This section finds, by PBEsol calculations in GPAW 26.7.0, the strain along [100] under uniaxial stress at which the uniaxial stress of WMoSi4 (C2/m) comes within 1.000 GPa of -11.224 GPa. Calculations are available only at -2, -1, +1 and +2 %.

The search begins at +1 % with a result of 4.802 GPa. It is known that more stretching needs more tensile stress. As the value so far is too high, the search continued with -1 %. The result was -5.120 GPa. A straight line through the last two runs reaches the target at about -2.2 %. The nearest available setting is -2 %, which gives -10.533 GPa. This satisfies the tolerance for the target value -11.224 GPa, and the search ends after three runs.

The table below gives every run in chronological order.

| strain (%) | uniaxial stress (GPa) |
|---|---|
| 1 | 4.802 |
| -1 | -5.120 |
| -2 | -10.533 |